Among 9 films with (001) faces that contain oxygen, we look for one with an ionisation energy of 6.118 eV within 0.070 eV. PBEsol calculations in Quantum ESPRESSO handle one candidate after the other.

The table below shows the mean nearest-neighbour distance of each candidate, as found in earlier calculations.

```
candidate       crystal structure                    film  mean nearest-neighbour distance (Å)
NaScSi2O6(001)               C2/c                   7.7 Å                                 1.71
La2CdSnO6(001)             P2_1/c                   6.0 Å                                 2.11
Si5S2O8(001)                    –   9 Å, S at the surface                                 1.66
ZrO2(001)                P4_2/mnm                   9.7 Å                                 1.98
SrHfO3(001)                  Pnma                  11.5 Å                                 2.10
Ba2HfO4(001)               I4/mmm                  20.0 Å                                 2.26
MgTi2O5(001)                 Cmcm                  10.0 Å                                 1.84
HfO2(001)                       –  8 Å, Hf at the surface                                 1.99
KTcO4(001)                 I4_1/a                   6.3 Å                                 1.89
```

Earlier results for films with (001) faces that contain oxygen show that those with a larger mean nearest-neighbour distance mostly have a lower ionisation energy. This guides the choice among the candidates.

We start with HfO2(001), whose ionisation energy comes out as 5.217 eV. The result falls short of the target. We pick MgTi2O5(001), with a smaller mean nearest-neighbour distance of 1.84 Å, and obtain 6.132 eV. This crystal meets the target, and the search ends.